Using PBEsol in the unnamed plane-wave code, we calculate the longitudinal speed of sound of 11 crystals that contain lutetium one at a time until we find one that reaches 6.01 km/s within 0.10 km/s.

From earlier calculations we already know the mean nearest-neighbour distance of each candidate, as listed in the following table.

| candidate | structure | mean nearest-neighbour distance (Å) |
|---|---|---|
| LuY3O6 | Cm | 2.233 |
| Ba3Lu2O6 | I4/mmm | 2.247 |
| Lu2Sn2O7 | C2/m | 1.995 |
| LuAl3 | Cu3Au type | 2.930 |
| Lu2AlGaO6 | R3 | 1.993 |
| LuAg | CsCl type | 3.035 |
| LuYF6 | P2/m | 2.214 |
| LuYB4C4 | P4/m | 1.738 |
| LuRu3Si2 | P6/mmm | 2.521 |
| LuScSi2O7 | C2 | 1.726 |
| LuMnRh2 | Heusler | 2.733 |

Within crystals that contain lutetium, earlier results show that a lower longitudinal speed of sound is mostly found together with a larger mean nearest-neighbour distance, and we let this guide the choice.

We start with LuYF6, whose longitudinal speed of sound comes out as 5.13 km/s. Since the value is too low, the search turns to a smaller mean nearest-neighbour distance, choosing Lu2AlGaO6 (1.993 Å). It gives 6.07 km/s. The result lies close enough to the target of 6.01 km/s, and this crystal is therefore the one sought.